**Tuning the strain normal to the plane of BaTiO3 (Amm2) by biaxial strain in the (100) plane**

I wanted to know at which biaxial strain in the (100) plane the strain normal to the plane of BaTiO3 (Amm2) reaches −0.8 %, within 0.2 %. I answered this with calculations using revPBE in SIESTA. My runs can be set up at -2.4, -1.2, +1.2 and +2.4 % and nowhere else.

I started at −2.4 %, which gives 1.6 %. The current value is too high. From physics, a crystal that is stretched in a plane usually gets thinner across it. The next setting is therefore −1.2 %, and there the value is 0.8 %. A straight line through the two latest runs points to about +1.2 %. The nearest available setting is +1.2 %, where I obtained −0.8 %. With this result the search is finished, after three runs in total.